For Cu2GeSe3 (Imm2), we ask which biaxial strain in the (010) plane gives a mean nearest-neighbour distance of 2.4073 Å, with a tolerance of 0.0010 Å, and answer it with PET-OMat-S runs in UPET. Runs can be performed at -1, -0.5, 0, +0.5 and +1 %, but not at any intermediate setting.

Starting at 0 %, we obtain 2.4176 Å. The result so far is too high. Since stretching a crystal usually moves its atoms apart, we move to -1 %, which gives 2.4066 Å. This lies within the tolerance, which completes the search. By interpolation, the setting for exactly 2.4073 Å is close to -0.936 %.